Screening crystals that contain nitrogen for a chosen band gap

The problem is to find which of 13 crystals that contain nitrogen has a band gap of 3.219 eV, within 0.090 eV. The band gap is calculated with rev-vdW-DF2 in CP2K, for one candidate at a time. The crystal structures used here had previously been relaxed with PBEsol. For all candidates, the mean atomic mass is known in advance. The values are as follows.

```json
[
  {"candidate": "Sc2AlGa2N5", "structure": "R3m", "mean atomic mass (u)": 32.64},
  {"candidate": "YSc2InN4", "structure": "P2/m", "mean atomic mass (u)": 43.71},
  {"candidate": "Re3N", "structure": "P-6m2", "mean atomic mass (u)": 143.16},
  {"candidate": "Sc2AlIn2N5", "structure": "R3m", "mean atomic mass (u)": 41.66},
  {"candidate": "TiMoN2", "structure": "P-6", "mean atomic mass (u)": 42.96},
  {"candidate": "Al7GaN8", "structure": "Pmm2", "mean atomic mass (u)": 23.17},
  {"candidate": "HfTa2Nb3N6", "structure": "Amm2", "mean atomic mass (u)": 75.26},
  {"candidate": "ScAlIn2N4", "structure": "Cmmm", "mean atomic mass (u)": 44.70},
  {"candidate": "Sc2AlInN4", "structure": "P2/m", "mean atomic mass (u)": 35.97},
  {"candidate": "MgGeN2", "structure": "R-3m", "mean atomic mass (u)": 31.24},
  {"candidate": "Al3Ga3P2N4", "structure": "Cm", "mean atomic mass (u)": 34.01},
  {"candidate": "Ti5NbN6", "structure": "C2/m", "mean atomic mass (u)": 34.69},
  {"candidate": "ZrNbCN", "structure": "R3m", "mean atomic mass (u)": 52.54}
]
```

Since earlier results for crystals that contain nitrogen show that a higher mean atomic mass mostly accompanies a smaller band gap, we let the mean atomic mass guide the choice. The first candidate is Sc2AlGa2N5. Its band gap comes out as 0.728 eV. Since the value is too low, the next candidate should have a lower mean atomic mass. We choose Al7GaN8 (23.17 u), which gives 3.257 eV. The target is met by Al7GaN8, at 3.257 eV. In all, two runs were needed.